Calculations with PBE+D3 in GPAW 26.7.0 are performed on one candidate at a time to find which of 15 crystals that contain oxygen has a minimum direct gap of 1.49 eV, within 0.20 eV. The geometries used here had been obtained beforehand by relaxation with r2SCAN. Each candidate's mean atomic mass, already known, is given in the table below.

```json
[
  {"candidate": "AlPO4 (P3_121)", "mean atomic mass (u)": 20.3},
  {"candidate": "AlPO4 (I-4)", "mean atomic mass (u)": 20.3},
  {"candidate": "SiO2 (P3_221)", "mean atomic mass (u)": 20.0},
  {"candidate": "BPO4 (I-4)", "mean atomic mass (u)": 17.6},
  {"candidate": "SiO2 (P6_222)", "mean atomic mass (u)": 20.0},
  {"candidate": "SiO2 (I-42d)", "mean atomic mass (u)": 20.0},
  {"candidate": "SiO2 (P6_422)", "mean atomic mass (u)": 20.0},
  {"candidate": "NaCuO2 (Cmc2_1)", "mean atomic mass (u)": 29.6},
  {"candidate": "Si2GeSnO8 (Immm)", "mean atomic mass (u)": 31.3},
  {"candidate": "GaPO4 (I-4)", "mean atomic mass (u)": 27.4},
  {"candidate": "Mg2SiGeO6 (Cc)", "mean atomic mass (u)": 24.5},
  {"candidate": "SiGeO4 (Pmma)", "mean atomic mass (u)": 27.5},
  {"candidate": "MgZn2O3 (Imm2)", "mean atomic mass (u)": 33.8},
  {"candidate": "NaNO2 (Imm2)", "mean atomic mass (u)": 17.2},
  {"candidate": "NaCuO2 (Cmcm)", "mean atomic mass (u)": 29.6}
]
```

Earlier results for crystals that contain oxygen show that those with a higher mean atomic mass mostly have a smaller minimum direct gap. This trend was used to guide the choice of candidates. The search is begun with SiO2 (P3_221), giving 6.33 eV. To lower the result, a crystal with a higher mean atomic mass is selected: Si2GeSnO8 (31.3 u). Its calculation yields 2.60 eV. This result is too high, so a crystal with a higher mean atomic mass is taken next: MgZn2O3, with a mean atomic mass of 33.8 u. It gives 1.51 eV. This crystal is therefore the one that was sought, and the search was concluded after three runs.